I ask at which pressure the mean nearest-neighbour distance of Al3Ga5As8 (Cm) reaches 2.458 Å, within 0.003 Å, and answer this with r2SCAN calculations in GPAW. Only the settings 0, 2, 4 and 8 GPa could be computed, so the answer has to be chosen from among them.

The initial run at 8 GPa gives a value of 2.386 Å. At this point my result was too low. It is known that pressure usually brings the atoms closer together, so the next setting I chose was 2 GPa, and it yielded 2.436 Å. A linear estimate from the last two points gives about -0.6 GPa. I therefore run at 0 GPa, the nearest available setting, and get 2.456 Å. This matches the target of 2.458 Å within the tolerance, so I stopped the search after three runs.